## Setting thickness of a film with (0001) faces so that TaSi2 (P6_222) has the wanted surface energy

Target: a surface energy of 2.701 J/m² for TaSi2 (P6_222), with a tolerance of 0.010 J/m². The setting to vary is the thickness of a film with (0001) faces, and the calculations use LDA in GPAW 26.7.0. We can only run the calculations at 4.4, 6.5, 8.7 and 10.9 Å.

At 4.4 Å, the first result is 2.483 J/m². The value from the first run, made at the extreme setting, is too low. With only one direction left, we take 8.7 Å next. The result is 2.677 J/m². We keep going in the same direction, to 10.9 Å, since the last step did not go far enough. The result is 2.703 J/m². The result matches the target within the tolerance, so we stop here.